This search looks for the pressure that gives ZnCdSeS (P3m1) a band gap of 1.24 eV ± 0.01 eV. The runs are made with r2SCAN in GPAW. The structures were not relaxed with the method used here. They were relaxed with PBE first. The available settings are limited to 0, 1, 2 and 4 GPa.

A first calculation at 0 GPa yields 1.15 eV. At the extreme setting of the first run, the value is too low. This leaves settings on one side only. The search moves to 2 GPa. It gives 1.19 eV.

The linear estimate from the last two runs is about 4.5 GPa. The next run uses the nearest available setting, 4 GPa, and gives 1.24 eV. This is within the tolerance. The search ends.